**Finding a crystal with a chosen formation energy among crystals that contain barium**

There are 13 crystals that contain barium to choose from. The target is a formation energy of −1.9601 eV/atom, with a tolerance of 0.1000 eV/atom. The candidates are calculated one after another with SevenNet-l3i5 in SevenNet. The next table shows one value per candidate. It is the volume per atom, taken from earlier calculations.

<table>
<tr><th>candidate</th><th>structure</th><th>volume per atom (Å³)</th></tr>
<tr><td>BaTiTe3</td><td>P3m1</td><td>33.4</td></tr>
<tr><td>BaSnO2</td><td>P2_1/c</td><td>20.6</td></tr>
<tr><td>BaSiO3</td><td>cubic perovskite</td><td>11.3</td></tr>
<tr><td>BaSrZrSnO6</td><td>F-43m</td><td>14.7</td></tr>
<tr><td>Ba2SrTi3O9</td><td>Cm</td><td>13.2</td></tr>
<tr><td>BaTiO3</td><td>R3m</td><td>13.6</td></tr>
<tr><td>BaSrNF</td><td>R3m</td><td>21.5</td></tr>
<tr><td>Ba2LaNbO6</td><td>P4/mmm</td><td>17.0</td></tr>
<tr><td>BaB3C5</td><td>Amm2</td><td>14.0</td></tr>
<tr><td>Ba2Si3Ge</td><td>Imm2</td><td>26.6</td></tr>
<tr><td>BaSr3Sn4O12</td><td>Pmm2</td><td>14.0</td></tr>
<tr><td>Ba3TaPb2O9</td><td>P4/mmm</td><td>16.2</td></tr>
<tr><td>BaSrBrN</td><td>R3m</td><td>27.6</td></tr>
</table>

The choice of candidate follows earlier results. For crystals that contain barium, the volume per atom and the formation energy mostly rise together. I started with BaTiTe3. The calculation gives −0.8853 eV/atom. Since the value is too high, the search moves to a smaller volume per atom. The next candidate is Ba2Si3Ge, with 26.6 Å³. It gives −0.3962 eV/atom. For Ba2Si3Ge, the value went further from the target. This does not fit the rule of thumb. The volume per atom alone does not decide the result. I continued the search. Since the value is too high, the search moves to a smaller volume per atom. The next candidate is Ba3TaPb2O9, with 16.2 Å³. It gives −2.1728 eV/atom. A straight line through the last two results puts the target at a volume per atom of about 17.4 Å³. Of the remaining candidates, Ba2LaNbO6 comes nearest, with 17.0 Å³. It gives −2.7819 eV/atom. The rule of thumb did not work for Ba2LaNbO6. Its result moved away from the target. Clearly, the volume per atom is not the only factor. The search goes on. Since the value is too low, the search moves to a larger volume per atom. The next candidate is BaSrNF, with 21.5 Å³. It gives −1.8265 eV/atom. From the last two results, a straight line points to a volume per atom near 20.9 Å³. Among those left, BaSnO2 has the closest value, 20.6 Å³. The calculation gives −1.9966 eV/atom. The target of −1.9601 eV/atom is met within the tolerance. The search over crystals took six runs.